### Finding the biaxial strain in the (0001) plane at which NiPd (R-3m) reaches the wanted mean nearest-neighbour distance

This report tracks a search for the biaxial strain in the (0001) plane that brings the mean nearest-neighbour distance of NiPd (R-3m) to 2.595 Å within 0.001 Å, using WC in SIESTA 5.4.2. At present, runs can be done only at -2, -1, 0, +1 and +2 %.

The first run, at +1 %, gives 2.592 Å. This is too low, and one run does not show which way to go, so a second run follows at 0 %. It gives 2.595 Å. The result meets the target of 2.595 Å within tolerance, and the search is complete.